### Looking through crystals with the rock-salt structure for a crystal with a given maximum zone-centre phonon frequency without LO shift

This search asks which of 10 crystals with the rock-salt structure reaches a maximum zone-centre phonon frequency without LO shift of 193.34 cm⁻¹, within 10.00 cm⁻¹. The maximum zone-centre phonon frequency without LO shift is computed for a single candidate at each step, with r2SCAN+D3(BJ)-ATM in the unnamed code. Earlier calculations give the volume per atom of each candidate, listed below.

```
candidate	volume per atom (Å³)
SrO	17.0
CaTe	31.9
NaI	32.8
MgSe	20.2
NaH	13.4
ZnO	9.6
NaF	11.9
KF	18.5
MgO	9.2
NaBr	25.7
```

Earlier results for crystals with the rock-salt structure show that those with a larger volume per atom mostly have a lower maximum zone-centre phonon frequency without LO shift. We use this to guide the choice.

For CaTe, the first candidate, we obtain 163.64 cm⁻¹. That is too low, so the next candidate should have a smaller volume per atom: NaBr, with 25.7 Å³. It gives 146.99 cm⁻¹. Against expectation, NaBr ends up further from the target. The volume per atom is only part of the picture, and the search continues. We need to go up, so we try a smaller volume per atom: MgSe at 20.2 Å³, which gives 191.69 cm⁻¹. With this result within the tolerance, we have found our crystal after three runs in total.